Our task is to find, among 10 point defects in crystals that contain tellurium, a crystal whose change in volume per atom is 2.693 %, within 0.100 %. We use r2SCAN+D3(BJ)-ATM in the unnamed plane-wave code and calculate one candidate after another. The table below lists the distance to the site's neighbours for each candidate, taken from earlier calculations.

| candidate | crystal structure | defect | mean distance to neighbours (Å) |
|---|---|---|---|
| LaBiTe2O | P4/nmm | Se-doped, cell of 30 atoms | 2.6465 |
| Mg2Zn2Hg3Te7 | Cm | In-doped, cell of 28 atoms | 2.8840 |
| Ga3InTeSe3 | P3m1 | P-doped, −0.75% biaxial strain in the (0001) plane, cell of 32 atoms | 2.3046 |
| Cd2Hg3Te3Se2 | Cm | Sb-doped, cell of 30 atoms | 2.7323 |
| CdTe | zinc blende | Ta-doped, cell of 32 atoms | 2.7342 |
| Sb2TeSe2 | R3m | Si-doped, cell of 35 atoms | 2.8169 |
| BeTe | zinc blende | Sn-doped, cell of 54 atoms | 2.4969 |
| Zn3Cd3TeSe5 | P3m1 | Ga-doped, cell of 48 atoms | 2.5691 |
| Ga2TeSe | R3m | 7.69% As, −0.5% biaxial strain in the (0001) plane | 2.4502 |
| InCuTe2 | I-42d | Ag-doped, cell of 32 atoms | 2.7476 |

We can use a trend seen in earlier results for point defects in crystals that contain tellurium. Those with a larger distance to the site's neighbours mostly have a larger change in volume per atom, which tells us where to look.

We begin with P-doped Ga3InTeSe3, and the result is −2.352 %. To bring the value up, we go to a crystal with a larger distance to the site's neighbours: In-doped Mg2Zn2Hg3Te7, at 2.8840 Å. This gives 2.742 %. With 2.742 % for In-doped Mg2Zn2Hg3Te7, we have reached the target of 2.693 %, after two runs.